This section determines the share of Sr replaced by Ba that gives Sr4CaO5 (I4/m) a lattice parameter c of 5.44 Å, within 0.02 Å, from vdW-DF3-opt2 calculations in Quantum ESPRESSO. The available settings are limited to 0, 25, 50, 75 and 100 %.

Our starting point is 0 %, with a result of 5.09 Å. Since the first run starts from the edge of the range and gives too low a value, the search can only move one way. The run with 50 % follows and gives 5.27 Å. The last two runs define a straight line that meets the target at about 97 %. We therefore calculate at 100 %, the nearest option, which gives 5.43 Å. This satisfies the tolerance, and the search concludes.